### Biaxial strain in the (001) plane as a control on the in-plane stress of CoNiSiGe (P2_1)

The task is to find the biaxial strain in the (001) plane at which the in-plane stress of CoNiSiGe (P2_1) reaches 4.455 GPa, within 0.400 GPa, using PET-OMat-S calculations in UPET 0.3.1. The available settings were limited to -2, -1, +1 and +2 %.

At -2 %, the first run yields -4.686 GPa. So far the result is too low, and because more stretching needs more tensile stress, the search moves to -1 %. There the calculation gives -2.319 GPa. Drawing a straight line through the last two results puts the target at about +1.9 %. Of the available settings, +2 % is nearest, and it gives 4.262 GPa. This is within the tolerance, and the search ends after three runs.